The question is which of 10 crystals that contain lutetium reaches a mean nearest-neighbour distance of 2.8952 Å, within 0.0400 Å. Candidates are calculated one after another using PBE+D3 in CP2K.

The mean atomic mass is already known for every candidate and is listed below.

| candidate | structure | mean atomic mass (u) |
|---|---|---|
| LuGaIn2O6 | R3 | 57.0 |
| Lu2BiP | R-3m | 147.5 |
| Lu2BiSb | R-3m | 170.2 |
| CsLuS2 | R-3m | 93.0 |
| LuPO4 | I4_1/amd | 45.0 |
| Lu3GaO6 | R3 | 69.1 |
| LuBiO3 | P3m1 | 86.4 |
| LuS | zinc blende | 103.5 |
| Lu2BiAs | R-3m | 158.5 |
| Lu2AlGaO6 | C2/m | 54.3 |

Among crystals that contain lutetium, a higher mean atomic mass has mostly gone with a larger mean nearest-neighbour distance in earlier results, so that guides which candidate to try.

Lu2BiP is calculated first and gives 2.8432 Å. That is below the target, so the next candidate should have a higher mean atomic mass: Lu2BiAs, whose mean atomic mass is 158.5 u. It gives 2.9160 Å. Found after two runs: this crystal is within the tolerance of the target value.